We search 10 films that contain carbon for one with an electron affinity of 3.71 eV (to within 0.10 eV), calculating candidates one by one with PBE in Quantum ESPRESSO 7.5.

From earlier calculations, the candidates have the following values of band gap.

```
candidate         crystal structure   film  band gap (eV)
Si2GeC5(010)                     Cm  6.0 Å          0.417
ZrSiC2(11-20)                   R3m  6.6 Å          0.713
Al2CS(11-20)                   P3m1  6.9 Å          1.513
Si3Pb2C5(100)                    C2  3.7 Å          0.359
LiBC(11-20)                P6_3/mmc  8.2 Å          1.228
SiPbC2(11-20)                P6_3mc  3.4 Å          0.526
CaCN2(11-20)                   R-3m  7.4 Å          2.979
Na4ZrCO6(100)                    C2  4.7 Å          2.422
CaPbB4C4(100)                  I422  8.1 Å          0.522
HfTiSi2C4(11-20)               P3m1  6.5 Å          0.781
```

Since earlier results for films that contain carbon mostly pair a larger band gap with a smaller electron affinity, we choose candidates accordingly.

Our first calculation, for HfTiSi2C4(11-20), yields 3.09 eV. The result is below the target. Next is Si3Pb2C5(100), with a smaller band gap of 0.359 eV, giving 3.66 eV. This crystal fits the search, and no further candidates need to be checked.